## Identifying a crystal with a set density among crystals that contain oxygen

Among 10 crystals that contain oxygen, we search for one with a density of 6.89 g/cm³ within 0.20 g/cm³. Candidates are computed one by one using PBE in VASP. The table below lists the known mean atomic mass of every candidate.

| candidate | structure | mean atomic mass (u) |
|---|---|---|
| PtIrO4 | Cmmm | 75.22 |
| Hf8O13 | R-3 | 77.90 |
| Sr2TiSnO6 | Fm-3m | 43.78 |
| Y2TaNbO8 | P1 | 48.30 |
| NbGaSn2O6 | P4/mmm | 49.60 |
| CsLiWO4 | F-43m | 55.38 |
| BaSrHfNbO6 | P4/nmm | 59.23 |
| Zn2CdCuO4 | P3m1 | 46.34 |
| LuAg2RuO4 | C2/m | 69.47 |
| Y2Si3N4O3 | P-42_1m | 30.51 |

Guided by earlier results for crystals that contain oxygen, in which a higher mean atomic mass mostly accompanies a higher density, the search picks candidates accordingly. First in line is NbGaSn2O6, with a density of 6.45 g/cm³. Next is CsLiWO4, whose mean atomic mass of 55.38 u is higher. Its result is 4.10 g/cm³. Against expectation, CsLiWO4 moves the result away from the target, so more than mean atomic mass is at work. The search proceeds. A higher mean atomic mass is needed, and PtIrO4 (75.22 u) is calculated next, returning 11.21 g/cm³. Following a straight line through the last two results points to a mean atomic mass of roughly 63.17 u. The nearest candidate, BaSrHfNbO6 with 59.23 u, gives 7.00 g/cm³. The result matches the target of 6.89 g/cm³, so this crystal is the one sought.